### Locating a crystal of a given minimum optical phonon frequency among crystals of space group R3m

Which of 10 crystals of space group R3m reaches a minimum optical phonon frequency of 145 cm⁻¹ within 2 cm⁻¹? We answer this by calculating each candidate in turn with WC in SIESTA.

Each candidate already has a calculated bulk modulus, shown in the table.

| candidate | bulk modulus (GPa) |
|---|---|
| Zn2AsI | 34.8 |
| ZnAlPSe | 73.2 |
| Al2SbAs | 61.2 |
| GePb2C | 53.3 |
| Zn3Cd2Se2S3 | 60.0 |
| Al2AsP | 77.0 |
| MgGeN2 | 127.8 |
| ZnAlSbSe | 54.3 |
| GeTe | 54.5 |
| SnPbSeS | 58.3 |

The search draws on earlier results for crystals of space group R3m, in which the minimum optical phonon frequency is mostly higher where the bulk modulus is higher. The first candidate is GePb2C, and its minimum optical phonon frequency comes out as 38 cm⁻¹. Since the value lies below the target, we choose a higher bulk modulus and calculate MgGeN2 (127.8 GPa), which gives 146 cm⁻¹. With this result the search finds its crystal and stops after two runs.